I have 8 crystals of space group C2 to choose from, and I want one with a mean nearest-neighbour distance of 2.3120 Å within 0.0090 Å. I compute the mean nearest-neighbour distance for one candidate at a time, with vdW-DF3-opt2 in Quantum ESPRESSO 7.5. The mean atomic mass of each candidate is already known and is listed below.

\begin{tabular}{lr}
\hline
candidate & mean atomic mass (u) \\
\hline
Li2Ga2TeS3 & 47.14 \\
ZnAg2SiSe2S2 & 66.41 \\
Li2ZnSiSe2S2 & 41.18 \\
Cu3Au2Sn & 117.21 \\
ZnAu2SiSe2S2 & 88.68 \\
ZnCu2SiSe2S2 & 55.33 \\
Li2Ga2TeO3 & 41.12 \\
Li2Ga2TeSe3 & 64.73 \\
\hline
\end{tabular}

Earlier results for crystals of space group C2 indicate that the mean nearest-neighbour distance tends to be larger when the mean atomic mass is higher, so I chose candidates with this in mind.

I started with Cu3Au2Sn. Its mean nearest-neighbour distance comes out as 2.6332 Å. Since the result is too high, I moved to ZnAg2SiSe2S2, whose mean atomic mass is lower at 66.41 u. The result is 2.3112 Å. This crystal meets the target of 2.3120 Å, and I stopped the search here.